Which share of Se replaced by Te brings the lattice parameter b of NbWSe4 (single layer) to 6.1637 Å? We accept results within 0.0200 Å. Each run is done with CP2K 2026.2 at the PBE level. Only the settings 0, 37.5, 50, 75 and 100 % are available for runs.

Run 1 is at 37.5 % and gives 6.0359 Å. The result lies below the target. A second run at 0 % should show the direction. It gives 5.9112 Å. A linear estimate from the last two points puts the target near 76 %. We run 75 %, the closest setting. It gives 6.1697 Å. The result falls within the tolerance. The search is done, with three runs in total.